Using PBEsol in VASP 6.6.1, we search for the pressure that gives HfSn3O8 (Cmmm) a volume per atom of 10.690 Å³, within 0.010 Å³. The choice is limited to 0, 1.5, 3 and 4.5 GPa, because runs were possible only at these settings.

The first run, at 0 GPa, gives 10.892 Å³. Up to this point the value was too high. It is known that pressure lowers the volume per atom, so the search moved to 3 GPa and obtained 10.751 Å³. A linear estimate from the last two runs puts the target at about 4.3 GPa, so the next run is at 4.5 GPa, the nearest setting available. It gives 10.684 Å³. This is within the tolerance, so the search ended after three runs.